Log: band gap of BiSbTe3 (P3m1) as a function of strain along [11-20] under uniaxial stress

I want to find the strain along [11-20] under uniaxial stress at which the band gap of BiSbTe3 (P3m1) reaches 0.353 eV, within 0.010 eV, using r2SCAN+D3(BJ) calculations in GPAW. I can only run the calculations at 0, +1.5, +3 and +4.5 %.

The first run, at 0 %, gives 0.422 eV.

My starting point was already at the end of the range, and the result there was too high. That leaves only one direction to go, so the next run was +1.5 %, which gave 0.353 eV.

That matches 0.353 eV within tolerance. Done.